The band gap of SiO2 (rutile) as a function of strain along [110] under uniaxial stress

I looked for the strain along [110] under uniaxial stress at which SiO2 (rutile) has a band gap of 5.007 eV, allowing 0.020 eV either way, and used PBE in PySCF for every run. The structures used here had already been relaxed with PBEsol. The settings are limited to 0, +1.5, +3 and +4.5 %, so any run has to use one of them.

My first run was at +1.5 %. It gave 5.140 eV. The value is too high, and one run alone does not show the direction. A second run at 0 % gave 5.280 eV.

The last two runs put the target at about +2.9 % on a straight line. At +3 %, the nearest available setting, I got 5.000 eV. Since this lies within the tolerance, no further runs were needed. The search took three runs in total.